# Finding the share of Al replaced by In that gives Al2S3 (R-3c) the wanted Young's modulus

Question for this entry: at which share of Al replaced by In does the Young's modulus of Al2S3 (R-3c) come to 84.9 GPa (within 3.0 GPa)? I answer it with MACE-MPA-0 runs in MACE 0.3.16. Runs are possible at 0, 25, 50, 75 and 100 % and at no other setting.

Run 1 at 75 %: 69.4 GPa. Too low. With a single point I cannot tell the direction, so I tried 100 % as well and got 61.3 GPa.

A straight line through the last two runs reaches the target at about 27 %. The nearest setting available is 25 %, which gives 100.7 GPa. By a straight line through the last two results, the target lies at about 55 %. I ran the nearest setting, 50 %, and got 83.9 GPa. Close enough to 84.9 GPa. Search done.

Here are all the runs described above, in the order I made them.

| share replaced (%) | Young's modulus (GPa) |
|---|---|
| 75 | 69.4 |
| 100 | 61.3 |
| 25 | 100.7 |
| 50 | 83.9 |